The task is to find the strain along [111] under uniaxial stress at which Si (diamond) has a maximum zone-centre phonon frequency without LO shift of 509.78 cm⁻¹, within 0.70 cm⁻¹. Calculations with LDA in GPAW 26.7.0 provide the answer. You can run the calculation only at -2, -1, 0, +1 and +2 %.

The first run, at 0 %, gives 513.59 cm⁻¹.

Too high, and with only one point you cannot tell the direction. The next run, at -1 %, gives 519.27 cm⁻¹.

Drawing a straight line through the last two results puts the target near +0.7 %. The run at +1 %, the nearest setting, gives 511.73 cm⁻¹.

The last step went the right way but not far enough, so the next run goes further, to +2 %. It gives 509.74 cm⁻¹.

That meets the target within the tolerance. The search ends here, after four runs.

Exactly 509.78 cm⁻¹ corresponds to about +1.98 %, interpolated between the runs.

For reference, the table below repeats each run from this section in the order in which it was performed.

| strain (%) | max. phonon at Γ, no LO shift (cm⁻¹) |
|---|---|
| 0 | 513.59 |
| -1 | 519.27 |
| 1 | 511.73 |
| 2 | 509.74 |